### Data for MoSe2 (P6_3/mmc): ionisation energy against number of layers

Calculations with rev-vdW-DF2 in Quantum ESPRESSO 7.5 were used to determine the number of layers at which the ionisation energy of MoSe2 (P6_3/mmc) reaches 5.306 eV, within 0.010 eV. No settings other than 1, 2, 3 and 4 layers were considered in the calculations.

At 3 layers, the first run yields 5.333 eV.

This is too high, and the direction cannot be told from one run, so a second run is made at 4 layers, giving 5.304 eV. This value lies within the tolerance, so the search was concluded after two runs.